## Which biaxial strain in its plane brings CaSn3O4 (single layer) to the target minimum direct gap?

The aim is to find the biaxial strain in its plane at which CaSn3O4 (single layer) reaches a minimum direct gap of 2.390 eV, to within 0.009 eV. We use r2SCAN calculations, run in VASP. For the structures, we relied on a prior relaxation with PBE. The settings we can compute are limited to 0, +1, +2 and +3 %.

The first run, at 0 %, gives 2.215 eV. A first run at the outermost setting gave a value that was too low. The only way to go from there is toward the other end, so we tried +1 % next and got 2.271 eV. Following a straight line through the last two runs, the target falls at about +3.1 %. So the next run is at +3 %, the nearest available setting, giving 2.390 eV. This is close enough to the target of 2.390 eV, and the search ends after three runs.